We ask at which strain along [001] under uniaxial stress the volume per atom of Mg2PN3 (Cmc2_1) reaches 10.70 Å³, within 0.01 Å³. HSE06 calculations in VASP 6.6.1 answer this. Calculations are available only at -0.75, 0, +0.75 and +1.5 %.

A first run at +1.5 % yields 10.78 Å³. The value so far is too high. Since stretching a crystal usually gives it more volume, the next run uses +0.75 %. It gives 10.74 Å³. A straight line through the last two runs reaches the target at about 0.00 %. The nearest available setting is 0 %. It gives 10.70 Å³. The target is reached within the tolerance. In total, three runs were made.